# The ionisation energy of sheets that contain antimony and the search for a wanted value

Among 12 sheets that contain antimony, the task is to identify a crystal whose ionisation energy equals 4.62 eV within 0.07 eV. Each candidate in turn is calculated with PBE+D3(BJ) in GPAW 26.7.0.

For each candidate, the band gap is already known from earlier calculations. These values are listed below.

| candidate | form | band gap (eV) |
|---|---|---|
| Sb6Te8S | single layer | 0.640 |
| SbBrO | 2 layers | 1.605 |
| Bi4Sb2Te9 | single layer | 0.853 |
| InSb2Se4Br | single layer | 1.200 |
| Bi2Sb4Te3Se6 | single layer | 0.796 |
| Sb2Te3 | turned 180°, Te over Te | 0.544 |
| SbBr3 | 4 layers | 2.251 |
| BiSb7Te12 | single layer | 0.797 |
| SbAsTe2S | single layer | 0.839 |
| Bi2SbAsTe5Se | single layer | 0.537 |
| SrSbSe3 | single layer | 1.367 |
| BiSb3Te6 | 3 layers | 0.303 |

Earlier results for sheets that contain antimony indicate that a larger band gap mostly goes together with a higher ionisation energy. The choice of candidates was based on this. For SrSbSe3, the first candidate, the ionisation energy is 6.01 eV. With the result too high, BiSb3Te6 is chosen next for its smaller band gap of 0.303 eV. It gives 4.64 eV. Since this lies within the tolerance, the crystal in question is the one sought, and the search stops after two runs.